Among 12 films that contain fluorine, a crystal with an electron affinity of 2.13 eV, within 0.10 eV, is sought. Calculations with PBEsol in Quantum ESPRESSO are carried out for one candidate after another.

Listed below, for each candidate, is the mean nearest-neighbour distance as obtained in earlier calculations.

| candidate | crystal structure | film | mean nearest-neighbour distance (Å) |
|---|---|---|---|
| CsBrF6(11-20) | R-3 | 8.0 Å | 2.03 |
| KF(001) | rock salt | 16.0 Å | 2.63 |
| RhF3(11-20) | R-3c | 9.8 Å | 1.94 |
| ZrNF(110) | half-Heusler | 3.6 Å | 2.04 |
| CsF(110) | rock salt | 8.4 Å | 2.79 |
| CdPbF4(001) | – | 8 Å, Cd at the surface | 2.27 |
| Sc3C2F(11-20) | P-3m1 | 9.9 Å | 2.15 |
| KYF4(11-20) | R-3m | 7.9 Å | 2.24 |
| SrCdF4(11-20) | R-3m | 5.9 Å | 2.31 |
| MnF2(001) | rutile | 5.0 Å | 1.95 |
| K2MnF4(001) | I4/mmm | 13.1 Å | 2.25 |
| PbF2(111) | fluorite | 6.8 Å | 2.41 |

Earlier results for films that contain fluorine show that those with a larger mean nearest-neighbour distance mostly have a smaller electron affinity. This was used to guide the choice of candidates.

First, CsBrF6(11-20) is calculated, giving an electron affinity of 4.45 eV. The last value lies above the target. Moving to a larger mean nearest-neighbour distance, PbF2(111) (2.41 Å) is calculated, and 2.05 eV is obtained. The target 2.13 eV is thereby met, so this crystal was taken as the one looked for.